Finding a target formation energy among crystals of three elements

Candidates are 12 crystals of three elements. Want formation energy at -0.3698 eV/atom, within 0.0500 eV/atom. PBE in GPAW, one at a time.

Mean atomic mass is already known for every candidate. Listed below.

| candidate | structure | mean atomic mass (u) |
|---|---|---|
| Mg2PCl | R3m | 28.76 |
| ZnAl2Ni | P2_1/m | 44.51 |
| PdPt3Sb8 | R-3 | 138.81 |
| Pb2TeS | Pm | 143.51 |
| TiNbB | P3m1 | 50.53 |
| HfNiPb5 | P4/mmm | 181.88 |
| Cd3HgSe4 | Pm | 106.71 |
| MgSiO3 | R3c | 20.08 |
| Zr3HfS8 | Pmmm | 59.05 |
| HfTaC2 | P4/nmm | 95.87 |
| LaSiGe | I-4m2 | 79.88 |
| Ni3SnBi | P-6m2 | 100.75 |

We pick using a trend seen before in crystals of three elements. Those with a higher mean atomic mass mostly have a higher formation energy. The trend is not assumed beyond crystals of three elements.

Began with Ni3SnBi, which gives 0.0182 eV/atom. The value is too high. With a lower mean atomic mass of 59.05 u, Zr3HfS8 is next and gives -1.2838 eV/atom. Linear estimate: mean atomic mass near 88.32 u. Nearest remaining candidate is HfTaC2, at 95.87 u. Got -0.8278 eV/atom. Result: none. Wanted a crystal with a mean atomic mass between 95.87 u and 100.75 u. This follows from the results so far and the rule that guided the search. No remaining candidate has a value there. Ni3SnBi was nearest, at 0.0182 eV/atom.